### Adjustment of biaxial strain in the (001) plane to obtain a given strain normal to the plane in Si2GeN4 (P2_1/m)

The aim is to find the biaxial strain in the (001) plane for which Si2GeN4 (P2_1/m) has a strain normal to the plane of 2.1 %, to within 0.2 %. Calculations with PET-OMat-S, carried out in UPET, serve this purpose. The set of permitted settings comprises -3, -1.5, +1.5 and +3 % and nothing beyond these.

The search begins at +3 %, where the result is -2.1 %. It is known that a crystal that is stretched in a plane usually gets thinner across it. As the value at this stage is too low, the search proceeds to -1.5 %, which gives 1.1 %. The last two runs, joined by a straight line, indicate the target at roughly -2.9 %. The closest setting that can be used is -3 %, where the result is 2.1 %. The target is thereby reached within the tolerance, and the search closes after three runs.